**Adjusting share of P replaced by As to reach a set lattice parameter c for GaIn2P3 (Imm2)**

For GaIn2P3 (Imm2), the share of P replaced by As giving a lattice parameter c of 4.0571 Å within 0.0080 Å is sought by calculation (r2SCAN, VASP 6.6.1). Available settings for the runs: 0, 16.7, 50, 83.3 and 100 %. No other values can be run.

Run 1, at 16.7 %, gives 4.0856 Å. Result too high, direction unknown from one point. Run at 83.3 % gives 4.1755 Å. Moving the other way, to 0 %, gives 4.0560 Å. The target was 4.0571 Å, and this result is within tolerance. Done.